This page tracks a search: what biaxial strain in the (001) plane brings the minimum direct gap of Si3Ge3N8 (Pm) to 5.708 eV, to within 0.007 eV? The calculations use PBE0@PBE in GPAW 26.7.0. The crystal structures used here are relaxed beforehand with PBEsol. We can run the calculations only at -2.25, -1.5, -0.75 and 0 %.

We begin with 0 %, which gives 5.635 eV. Our first run sits at an extreme setting, and its value comes out too low. Only settings on one side remain, so we try −0.75 % next, which gives 5.689 eV. Since the last step helps but is too small, we go on to −1.5 % and obtain 5.726 eV. We find no setting that hits 5.708 eV. The results for −1.5 % and −0.75 % sit on either side of it, both outside the tolerance. Of the two, −1.5 % is closer, with 5.726 eV. A straight line through both results crosses 5.708 eV near −1.14 %.